The task here is to pick out, from 12 crystals that contain phosphorus, one with a band gap of 0.786 eV to within 0.070 eV. The band gap is calculated one crystal after another, using MS2 in GPAW. All structures come from an earlier relaxation with r2SCAN.

The candidates, with their mean atomic mass, which is known already:

| candidate | mean atomic mass (u) |
|---|---|
| Al5Sb2P3 (Cm) | 47.1 |
| TaWMo2P4 (Pmm2) | 85.1 |
| B2PN (P-4m2) | 16.7 |
| Ga2InSbAsP (Pmn2_1) | 80.3 |
| AlB2SbP2 (P3m1) | 38.7 |
| In3SbP2 (P3m1) | 88.0 |
| CoP (Pnma) | 45.0 |
| AlTlAsP (R3m) | 84.3 |
| Ga2In2Sb3P (Amm2) | 95.7 |
| Al2SbP (P3m1) | 51.7 |
| Ge3P4 (P-43m) | 48.8 |
| AlP (wurtzite) | 29.0 |

For crystals that contain phosphorus, previous results show the band gap is mostly smaller where the mean atomic mass is higher. We use this to pick the next candidate.

I started with Ge3P4, which gives a band gap of 0.573 eV.

The result is below the target, so the next candidate should have a lower mean atomic mass. AlB2SbP2 has 38.7 u and comes out at 0.779 eV.

This crystal fits the target of 0.786 eV. The search ends here.